### The volume per atom of crystals that contain tantalum: a screening for a specified value

The question is which of 12 crystals that contain tantalum has a volume per atom of 12.135 Å³, within 0.300 Å³. The volume per atom is calculated for one candidate at a time with MACE-MPA-0 in MACE 0.3.16. The table below gives the known mean atomic mass of every candidate.

```
candidate  structure  mean atomic mass (u)
Ta3Al5          Pmmm                 84.72
Ba2TaBiO6       I4/m                 76.06
Ti2TaAlW4     P4/mmm                129.88
TiTa2Co9         R3m                 78.35
TaWMo           Amm2                153.58
TaAs          I4_1md                127.94
Ti2TaWN4        P3m1                 64.57
Ta2WCN2         Amm2                 97.63
Ta2W            Fmmm                181.91
Ta2Co9W          R3m                 89.68
ZrTaCN        P4/mmm                 74.55
TaZn2AlO6      Fm-3m                 43.47
```

Earlier results for crystals that contain tantalum show that those with a higher mean atomic mass mostly have a larger volume per atom. This guides the choice of candidates.

1. The first candidate is TaWMo, with a calculated volume per atom of 16.554 Å³.
2. To bring the result down, a candidate with a lower mean atomic mass is needed. The next calculation is for Ta2Co9W, with a mean atomic mass of 89.68 u, and gives 11.994 Å³.

This satisfies the tolerance, so the crystal is the one sought. The search required two runs in total.